This section looks for the share of Ge replaced by Si that brings the mean nearest-neighbour distance of Co3NiGe2 (Pm) to 2.319 Å within 0.003 Å. Each run is a MACE-MPA-0 calculation in MACE 0.3.16. Runs can only be done at the following settings: 0, 25, 50, 75 and 100 %.

Our starting point is 100 %, with a result of 2.308 Å. The first run used the setting at one end of the range, and its result was too low. That leaves only the settings on one side, so the next run uses 50 %, which gives 2.335 Å.

A linear estimate from the last two runs points to about 80 %. We take 75 %, the closest available setting, and get 2.321 Å. The result lies within the tolerance, which completes the search.